# Solution sheet: minimum direct gap of crystals of space group R3

We look for a crystal with a minimum direct gap of 2.509 eV, allowing 0.100 eV. There are 11 candidates, all crystals of space group R3. The calculations use PBE in Quantum ESPRESSO, one candidate at a time. We already have the formation energy of each candidate from earlier calculations. They are listed below.

```
candidate       formation energy (eV/atom)
Si3Ge                               0.0248
Al3BiO6                            −2.3790
Al5GaN6                            −1.2287
Ba3Mg2CdB3O9F3                     −2.7907
MgTi2ZnO6                          −2.6725
AlIn5N6                            −0.1332
CsNaPb2F6                          −2.5159
KNaSb2O6                           −1.5587
LiTa2CuO6                          −2.3513
MgSO                               −1.3858
Ga2InBiO6                          −1.5126
```

We choose by formation energy. For crystals of space group R3, a higher formation energy has mostly gone with a smaller minimum direct gap.

We begin with Si3Ge and get 0.644 eV. The result is below the target. We pick a crystal with a lower formation energy. This is MgSO, at −1.3858 eV/atom. It gives 2.081 eV. Linear estimate for the formation energy: about −1.8059 eV/atom. Nearest remaining candidate: KNaSb2O6, with −1.5587 eV/atom. Result: 2.743 eV. From the last two results, a straight line points to a formation energy near −1.4976 eV/atom. Ga2InBiO6 is nearest among the rest, at −1.5126 eV/atom. It gives 2.503 eV. The result meets 2.509 eV. This is the crystal we sought, found after four runs.